## Choosing the strain along [0001] under uniaxial stress at which La2ScAlO6 (R-3) attains a required band gap

We want the strain along [0001] under uniaxial stress at which La2ScAlO6 (R-3) has a band gap of 4.31 eV, within 0.02 eV. To find it, runs are made with PBE in VASP 6.6.1. Before these calculations, the structures were relaxed with PBEsol. The choice of settings is limited to -4.5, -3, -1.5 and 0 %, and no further values can be calculated.

At 0 %, the starting point, the result is 4.40 eV.

With the first setting already at the limit of the range and its result too high, every remaining candidate lies on one side. Next in line is -1.5 %, with a result of 4.30 eV. The result falls within the tolerance, so no further runs are needed. In all, two runs were made.